The aim is to find, among 11 crystals of two elements, one whose Fermi velocity equals 5.401 ×10⁵ m/s within 0.100 ×10⁵ m/s. Candidates are calculated one at a time with r2SCAN+rVV10, using VASP 6.6.1. The crystal structures had been relaxed with rVV10 before these calculations.

The candidates and their known mean atomic mass are as follows.

| candidate | mean atomic mass (u) |
|---|---|
| GeSe2 (CdI2 type) | 76.9 |
| NiCl2 (P4/mmm) | 43.2 |
| IrTe2 (CdI2 type) | 149.1 |
| CrTe2 (CdI2 type) | 102.4 |
| FeS (P4/nmm) | 44.0 |
| CrSe2 (P-3m1) | 70.0 |
| TaSe2 (CdI2 type) | 113.0 |
| RhTe2 (CdI2 type) | 119.4 |
| CuO (P4/nmm) | 39.8 |
| PtSe2 (CdI2 type) | 117.7 |
| CuCl2 (P4/mmm) | 44.8 |

The choice of candidates follows a trend from earlier results for crystals of two elements: a higher mean atomic mass mostly comes with a higher Fermi velocity. We start with GeSe2, which gives 3.269 ×10⁵ m/s. To raise the result, we select IrTe2, with a higher mean atomic mass of 149.1 u. Its value is 5.396 ×10⁵ m/s. This crystal meets the target, and no further candidates are examined.